## Choosing the biaxial strain in the (001) plane for a desired density in Ni4B3 (C2/c)

The target is a density of 7.45 g/cm³ for Ni4B3 (C2/c), with a tolerance of 0.01 g/cm³, and the setting to be varied is the biaxial strain in the (001) plane. The calculations are done with MACE-MPA-0 in MACE 0.3.16. The calculations are possible at the settings -2, -1, 0, +1 and +2 % and at no others.

At 0 %, the first run gives a value of 7.52 g/cm³.

Stretching a crystal usually lowers its density, as is known from physics. With the current value too high, this fixes the side on which the next setting lies, and +1 % was therefore run. Its result was 7.45 g/cm³.

This is close enough to the target to end the search, which took two runs in total.